Using PBEsol in the unnamed plane-wave code, we look for the biaxial strain in the (001) plane that brings the maximum zone-centre phonon frequency without LO shift of MgZn2Te3 (Imm2) to 254.98 cm⁻¹, with a tolerance of 0.80 cm⁻¹. The available settings are limited to 0, +1, +2 and +3 %.

Starting at +2 %, the result is 250.21 cm⁻¹. The result falls short of the target, but one point alone gives no direction. A second run at 0 % yields 260.22 cm⁻¹. A straight line through the last two runs reaches the target at about +1.0 %. The nearest setting available is +1 %, which gives 255.22 cm⁻¹. The result is close enough to the target, so we are done after three runs.